We looked for a crystal among 10 single layers whose in-plane Young's modulus is 128.5 N/m, with a tolerance of 3.0 N/m. Each candidate was calculated in turn with PBE in Quantum ESPRESSO. We start from the mean nearest-neighbour distances of the candidates, which were calculated before:

```
candidate,mean nearest-neighbour distance (Å)
NbS2,2.485
Hf2BrN2Cl,2.367
PtO2,2.046
Ga2SeS,2.428
GaSe,2.482
MoS2,2.412
WS2,2.420
TaS2,2.482
WSe2,2.548
NbSe2,2.615
```

Among single layers, earlier results show that a lower in-plane Young's modulus is mostly found where the mean nearest-neighbour distance is larger. This guided our choice. For Ga2SeS, our first candidate, we get an in-plane Young's modulus of 71.0 N/m. The value is below the target, so we picked Hf2BrN2Cl, which has a smaller mean nearest-neighbour distance (2.367 Å). Its result is 127.9 N/m. This matches 128.5 N/m within the tolerance, so the search is over.